The task was to determine at which pressure ZrMoN2 (P-3m1) has a density of 8.39 g/cm³ to within 0.01 g/cm³. I answered it with PBEsol runs in Quantum ESPRESSO. Calculations can be carried out at 0, 2.5, 5 and 7.5 GPa and at no other setting.

At 0 GPa, the first result was 8.25 g/cm³. So far the result is too low. It is known that pressure raises the density. On that basis I continued with 2.5 GPa, which gave 8.32 g/cm³.

From a straight line through the last two runs I expected the target near 5.0 GPa. The run at 5 GPa, the nearest setting, gave 8.39 g/cm³. The result lies within the tolerance of the target, so no further runs are needed.